For AlTlAs2 (P4/mmm), we need the pressure at which its lattice parameter a comes to 3.464 Å within 0.004 Å. We find it with r2SCAN runs in VASP 6.6.1. We can run at 0, 1.5, 3 and 4.5 GPa only.

A first run at 3 GPa returns 3.482 Å. The value so far is too high. Since pressure usually shortens the lattice parameters, the next run uses 4.5 GPa, which gives 3.462 Å. The target of 3.464 Å is thus met within the tolerance after two runs.